# Which of the films with (11-20) faces has the target surface energy?

Among 13 films with (11-20) faces, we want one whose surface energy comes to 0.88 J/m², within 0.10 J/m². Calculations run one candidate at a time with PBEsol in Quantum ESPRESSO. For each candidate, the mean nearest-neighbour distance from earlier calculations is as follows.

```
candidate,crystal structure,film,mean nearest-neighbour distance (Å)
Cd2SeS(11-20),R-3m,5.9 Å,2.69
Cd2AsBr(11-20),P3m1,6.2 Å,2.67
TaNbN2(11-20),P-6m2,7.3 Å,2.13
PdS(11-20),NiAs type,10.8 Å,2.44
AlGa4Sb5(11-20),R3m,6.5 Å,2.65
ScGaN2(11-20),P3m1,5.0 Å,1.93
BaCaS2(11-20),R-3m,6.3 Å,2.85
CoNi(11-20),WC type,8.6 Å,2.38
Sc2V(11-20),P-6m2,11.7 Å,2.77
Nb2CoCuSn2(11-20),P3m1,8.7 Å,2.52
CaSi2(11-20),CdI2 type,7.8 Å,2.62
Mg2AsI(11-20),P3m1,4.1 Å,2.72
TiCuO2(11-20),R-3m,5.8 Å,1.88
```

Among films with (11-20) faces, a larger mean nearest-neighbour distance has mostly gone with a lower surface energy in earlier results. We use that to guide the choice. Our first calculation is for ScGaN2(11-20) and gives 1.58 J/m². The value lies above the target, and TaNbN2(11-20), whose mean nearest-neighbour distance of 2.13 Å is larger, is tried next. The result is 3.33 J/m². The result for TaNbN2(11-20) moved away from the target, against the rule of thumb, so the mean nearest-neighbour distance is clearly not all that counts. We carry on with the search. Being too high, this points towards a larger mean nearest-neighbour distance. The candidate BaCaS2(11-20), with a mean nearest-neighbour distance of 2.85 Å, gives 0.83 J/m². With that, the crystal we were after is found, after three runs.